Finding a crystal of a chosen volume per atom among crystals that contain aluminium

Which of 9 crystals that contain aluminium has a volume per atom of 11.67 Å³, within 0.40 Å³? Candidates are calculated one after another with SevenNet-l3i5, run in SevenNet 0.13.0.

The mean atomic mass of each candidate is already known and is listed below.

| candidate | structure | mean atomic mass (u) |
|---|---|---|
| Al3InO6 | R-3 | 29 |
| AlB2N3 | Imm2 | 15 |
| LaScAl2O6 | I-42m | 33 |
| AlGa5N6 | P31m | 38 |
| Al2Ga5InP8 | I-4 | 48 |
| AlF3 | R-3c | 21 |
| Sc3AlN4 | Cmmm | 27 |
| ZnAlGaO4 | R3m | 32 |
| AlGa4SbAs4 | I-4m2 | 73 |

Earlier results for crystals that contain aluminium show that those with a higher mean atomic mass mostly have a larger volume per atom. This was used to guide the choice. Sc3AlN4 is calculated first. Its volume per atom comes out as 10.89 Å³. Since the last value falls short of the target, a candidate with a higher mean atomic mass is chosen. Al3InO6 (29 u) gives 10.37 Å³. For Al3InO6, the result went the wrong way, contrary to expectation from the mean atomic mass. Other factors evidently play a part. The search is continued. To bring the result up, LaScAl2O6 is calculated next, with a higher mean atomic mass of 33 u. It gives 10.39 Å³. The value lies below the target. A higher mean atomic mass is therefore sought, and AlGa5N6, at 38 u, gives 11.54 Å³. This crystal matches the target, so the search is stopped. Total: four runs.